To find which of 13 crystals of space group R-3 reaches a band gap of 3.26 eV within 0.20 eV, the candidates are calculated one after another with VASP 6.6.1 at the PBEsol level.

For each of the candidates, the formation energy has already been calculated in earlier work, and these values are collected in the table below.

| candidate | formation energy (eV/atom) |
|---|---|
| In6TeO12 | -1.59 |
| LiSbO3 | -1.78 |
| Sr3TeO6 | -2.44 |
| Li8SnO6 | -1.95 |
| Ba2CdB6O12 | -2.56 |
| BaNi2P2O8 | -2.09 |
| MgSnB2O6 | -2.40 |
| MgSiS3 | -0.90 |
| HfZnO3 | -2.69 |
| VAlO3 | -2.70 |
| La4Hf3O12 | -3.64 |
| LaFe2BiO6 | -1.69 |
| Li2NbOsN6 | 0.29 |

Earlier results for crystals of space group R-3 show that those with a higher formation energy mostly have a smaller band gap, and this trend guided the choice of candidates.

1. Calculated first, In6TeO12 has a band gap of 1.16 eV.
2. As the result falls short of the target, the search turns to a crystal with a lower formation energy, namely HfZnO3 (-2.69 eV/atom), and obtains 3.91 eV.
3. A straight line through the last two points indicates a formation energy of about -2.43 eV/atom, and Sr3TeO6, whose formation energy of -2.44 eV/atom is the nearest among the rest, returns 3.26 eV.

The crystal thus satisfies the requirement, and the search concluded after three runs.